A maximum zone-centre phonon frequency without LO shift of 782.53 cm⁻¹, to within 20.00 cm⁻¹, is sought among 11 crystals of space group P2_1/m. One candidate at a time is calculated with SevenNet-l3i5 in SevenNet. For each candidate, the mean atomic mass is available in advance, as shown below.

| candidate | mean atomic mass (u) |
|---|---|
| Al4CuRu | 45.4 |
| AuPtSi2 | 112.1 |
| Pt2SiGe | 122.7 |
| MgMnCo2Ag2 | 68.8 |
| TaNb3N4 | 64.5 |
| MoTeO6 | 39.9 |
| Hf2GeN4 | 69.4 |
| MnCoB2 | 33.9 |
| Ge2SnN4 | 45.7 |
| FeCoB2 | 34.1 |
| PtIrSi2 | 110.9 |

In earlier results for crystals of space group P2_1/m, the mean atomic mass and the maximum zone-centre phonon frequency without LO shift mostly change in opposite directions: a higher mean atomic mass is accompanied by a lower maximum zone-centre phonon frequency without LO shift. The choice of candidates follows this trend.

1. The search is begun with PtIrSi2, for which 398.77 cm⁻¹ is obtained.
2. Since the result is too low, a lower mean atomic mass is required. The candidate TaNb3N4 (64.5 u) gives 575.00 cm⁻¹.
3. The value falls short of the target. Next, FeCoB2 is chosen for its lower mean atomic mass (34.1 u), and 611.38 cm⁻¹ is obtained.
4. Too low a value calls for a lower mean atomic mass, and MnCoB2, with 33.9 u, is calculated next, yielding 778.85 cm⁻¹.

The search is ended here, since this crystal is the one sought. It was found after four runs.